Which of 11 lanthanum-doped crystals has a change in volume per atom of 4.4 %, within 0.2 %? We calculate the change in volume per atom for one candidate at a time with PBE in Quantum ESPRESSO 7.5.

For each candidate the distance to the site's neighbours is already known from previous calculations, as shown below.

```
candidate   crystal structure                                                              defect  mean distance to neighbours (Å)
SrTiO3                 P4/mmm   La-doped, +1% biaxial strain in the (001) plane, cell of 30 atoms                            2.759
Hf2NbRuO8                Cmm2                                          La-doped, cell of 24 atoms                            2.354
SrPt2             cubic Laves                                          La-doped, cell of 24 atoms                            3.289
BaLiF3       cubic perovskite                                          La-doped, cell of 40 atoms                            2.747
ZrHf2TiO8               I-42m                                          La-doped, cell of 48 atoms                            2.437
Ba2SrZr3O9              P-3m1                                          La-doped, cell of 30 atoms                            2.951
Y2O3                     Ia-3                                          La-doped, cell of 40 atoms                            2.414
SrPd2Ge2               I4/mmm                                          La-doped, cell of 25 atoms                            3.440
SrGe2               CdI2 type                                          La-doped, cell of 27 atoms                            3.160
BaTiO3                    R3m  La-doped, −1% biaxial strain in the (0001) plane, cell of 35 atoms                            2.772
Y3ScO6                     R3                                          La-doped, cell of 30 atoms                            2.442
```

The search is guided by earlier results for lanthanum-doped crystals: where the distance to the site's neighbours is larger, the change in volume per atom is mostly smaller. First we calculate La-doped SrGe2: the change in volume per atom is -1.0 %. The value is too low. La-doped Hf2NbRuO8, with a smaller distance to the site's neighbours of 2.354 Å, comes next and gives 4.5 %. La-doped Hf2NbRuO8 reaches 4.5 %, close enough to 4.4 %, after two runs.